Here it is shown how one of 9 crystals of space group C2/m can be found with a shear modulus within 2.0 GPa of 58.3 GPa. Each calculation is made with PET-OMat-S in UPET 0.3.1 and covers a single candidate.

From earlier calculations, the volume per atom is already available for every candidate. These values are shown below.

```
candidate  volume per atom (Å³)
MnFe3                    11.000
Ni3RuSi8                 13.776
La4Ga2N5                 17.959
Na2CoSnO4                11.815
Sr3Ir2S7                 22.121
Zr4CoIr7                 16.630
NaLiTi2O4                10.135
SiGe                     21.956
Na7Ag2P3                 37.295
```

In earlier results for crystals of space group C2/m, crystals with a larger volume per atom mostly showed a lower shear modulus. Candidates are therefore picked with this trend in mind.

1. The calculation is first made for La4Ga2N5, giving 35.8 GPa.
2. The result lies below the target. For this reason MnFe3 is taken next, as its volume per atom is smaller (11.000 Å³). A value of 64.1 GPa is obtained.
3. If a straight line is drawn through the last two results, the target is expected at a volume per atom of about 12.426 Å³. The closest candidate left is Na2CoSnO4 (11.815 Å³), for which 57.1 GPa is obtained.

The target, 58.3 GPa, is met within the tolerance, so the search ends with this crystal after three runs.